# Crystals of space group P4/mmm that contain thallium with a desired density of states near the Fermi level

Among 12 crystals of space group P4/mmm that contain thallium, we seek one with a density of states near the Fermi level of 0.44 states/eV per atom ± 0.01 states/eV per atom, computing candidates in turn with r2SCAN using GPAW. For guidance, the mean atomic mass of each candidate is listed:

```
candidate,mean atomic mass (u)
Rb2ScTlCl6,63.3
Rb2AlTlCl6,61.5
Cs2ScTlCl6,72.8
LuYTl6,186.3
TlCu4Se3,86.9
TlPd5As,115.9
Cs2InTlCl6,79.8
CaTl2Sn,141.9
Rb2GaTlCl6,65.8
TlCu4S3,69.3
Cs2GaTlCl6,75.3
InTl2Bi3,191.8
```

Earlier results for crystals of space group P4/mmm that contain thallium show that a higher mean atomic mass mostly goes with a higher density of states near the Fermi level, which guides the choice.

The calculation begins with Rb2AlTlCl6 and yields 0.07 states/eV per atom. This is too low, so a crystal with a higher mean atomic mass follows: LuYTl6 (186.3 u), giving 0.44 states/eV per atom. The search stops here: this is the crystal sought.